The mean nearest-neighbour distance of GaAl3N4 (Pm) as a function of biaxial strain in the (001) plane

At what biaxial strain in the (001) plane is the mean nearest-neighbour distance of GaAl3N4 (Pm) equal to 1.909 Å, within 0.001 Å? We settle this with PBEsol calculations in VASP. In this set of calculations, runs are possible at 0, +0.75, +1.5 and +2.25 % and nowhere in between.

Our first calculation is at 0 %, and it gives 1.897 Å. The current value is too low. From physics, stretching a crystal usually moves its atoms apart, so the search moves on to +0.75 %. The result is 1.901 Å.

The last two runs, joined by a straight line, point to roughly +2.25 %. We take +2.25 %, the nearest option, which gives 1.909 Å. That is within the tolerance, so the search ends here after three runs.